The question is: what isotropic strain brings the shortest interatomic distance of AlAs (wurtzite) to 2.434 Å, to within 0.007 Å? The calculations use PBEsol in the unnamed code. The available settings are -2.24, -1.5, -0.77, 0 and +3.41 %. Values between them cannot be run.

At 0 %, the first run gives 2.455 Å. At this point the result is too high. It is known that stretching the lattice lengthens the bonds. Applying this, the next setting is -1.5 %, and the run gives 2.418 Å.

The linear estimate from the last two runs is about -0.85 %. At -0.77 %, the nearest available setting, the result is 2.436 Å. This is within the tolerance, so the search ends.

Here are all the runs from the steps above, in the order in which they were made.

```
strain (%)  shortest distance (Å)
0                           2.455
-1.5                        2.418
-0.77                       2.436
```